This section follows a search among 12 crystals that contain molybdenum for a formation energy of -0.2187 eV/atom, within 0.0400 eV/atom, in which the candidates are calculated one at a time with PBE in CP2K 2026.2.

The table below lists the mean atomic mass, already known, for each of the candidates.

```
candidate             mean atomic mass (u)
LuVMo2 (P2/m)                          104
TaW2Mo (P4mm)                          161
TiMo (Imma)                             72
TaW2Mo (P2/m)                          161
TaNbMo2C2 (P3m1)                        82
ZrMoSi3Ge (Amm2)                        57
Li3ScMo2As2O14 (P-1)                    29
HfTaMo2Si4 (Pmmm)                       83
ZrHfMoN3 (Imm2)                         68
TaMoCN (R3m)                            76
NbMo2CN2 (I4mm)                         54
WMoN2 (Imm2)                            77
```

In earlier results for crystals that contain molybdenum, the mean atomic mass and the formation energy have mostly risen together, so that a higher mean atomic mass points to a higher formation energy. This serves as a guide for the search.

The first candidate is LuVMo2, whose formation energy comes out as 0.2834 eV/atom. As the last result is too high, we move to ZrHfMoN3, whose mean atomic mass is lower at 68 u, and obtain -1.1523 eV/atom. On a linear estimate from the last two results, the target corresponds to a mean atomic mass of roughly 91 u. The closest remaining candidate is HfTaMo2Si4, at 83 u, which yields -0.2171 eV/atom. The value lies within the tolerance, so this is the crystal the search was meant to find.